We look for a crystal with a shear modulus of 25.4 GPa, within 3.0 GPa, among 8 crystals of space group Cmmm, calculating one candidate after another with PET-OMat-S in UPET. Earlier calculations already give the volume per atom of each candidate, as the table below shows.

| candidate | volume per atom (Å³) |
|---|---|
| CaLaAl8 | 21.286 |
| Al6Co2NiRu3 | 12.742 |
| Ti2AlGa | 15.976 |
| MgSc2V2Cd | 19.774 |
| Co2NiRuSi8 | 13.616 |
| GeSnO4 | 11.167 |
| MgZrInNi2 | 16.994 |
| Cd2Co2N | 13.914 |

Looking at earlier results for crystals of space group Cmmm, a larger volume per atom generally comes with a lower shear modulus. This trend, limited to crystals of space group Cmmm, shapes the search.

We start with MgSc2V2Cd, which gives 37.2 GPa. To bring the value down, the next choice has a larger volume per atom: CaLaAl8, at 21.286 Å³, giving 22.8 GPa. With that result, the search has found its crystal, after two runs.